## Adjusting biaxial strain in the (0001) plane to reach a target volume per atom in Zn3SeS2 (P3m1)

For Zn3SeS2 (P3m1), the biaxial strain in the (0001) plane is varied until the volume per atom comes to 20.7 Å³ within 0.1 Å³, with each run calculated by PBEsol in GPAW. Runs are possible only at the following settings: 0, +1.5, +3 and +4.5 %.

The first run, at 0 %, gives 20.2 Å³. At present the value is too low. Physics tells us that stretching a crystal usually gives it more volume, so +3 % comes next. Its result is 21.0 Å³. A straight line through the last two runs reaches the target at about +1.9 %. The nearest available setting is +1.5 %, which gives 20.6 Å³. That is close enough to 20.7 Å³, and the search stops after three runs.

Below, the runs described in this report are given in the order in which they were performed.

```
strain (%)  volume per atom (Å³)
0                           20.2
3                           21.0
1.5                         20.6
```